## Na2Se (antifluorite): lattice thermal conductivity at 300 K against pressure

Target: lattice thermal conductivity at 300 K of Na2Se (antifluorite) equal to 6.7 W/(m K) ± 0.2 W/(m K), varying the pressure. Method: PET-OMat-S, run in UPET 0.3.1. Calculations are available only at the following settings: 0, 1, 2 and 3 GPa.

The search begins at 1 GPa, where the value obtained is 4.7 W/(m K). Since the result lies below the target and one run fixes no direction, a further run is made at 3 GPa. It yields 6.6 W/(m K). The deviation from 6.7 W/(m K) is within the tolerance. The search is complete after two runs.